**Finding a wanted density among crystals that contain molybdenum**

The task is to identify, from 13 crystals that contain molybdenum, a crystal whose density equals 6.930 g/cm³ within 0.100 g/cm³. I proceed candidate by candidate, calculating the density with PBE+D3(BJ) in VASP 6.6.1.

The table below gives the mean atomic mass of every candidate, which was known before the search began.

\begin{tabular}{lr}
\hline
candidate & mean atomic mass (u) \\
\hline
WMoS4 (Cm) & 68 \\
Mo2TeSe2S (R3m) & 85 \\
MoSnSe2S2 (Cm) & 73 \\
TiNbMo2S8 (P3m1) & 49 \\
Mo4Te2Se3S3 (P3m1) & 81 \\
TaMoSe4 (Cm) & 99 \\
VW2MoS8 (Pmm2) & 64 \\
VMoS4 (Pmmn) & 46 \\
NbMoS4 (Pm) & 53 \\
Mo2Se3S (Cm) & 77 \\
Mo3Se4 (R-3m) & 86 \\
Mo2TeS3 (P2\_1/m) & 69 \\
ZrMoTe2Se2 (Cm) & 100 \\
\hline
\end{tabular}

Among crystals that contain molybdenum, a higher mean atomic mass has mostly gone together with a higher density in earlier results, and I let this guide my choice.

For Mo4Te2Se3S3, the first candidate, I obtain 6.804 g/cm³. Too low. The next choice is therefore Mo2TeSe2S, with a higher mean atomic mass of 85 u. Its result is 7.022 g/cm³. The search is over: this is the crystal that meets the target of 6.930 g/cm³.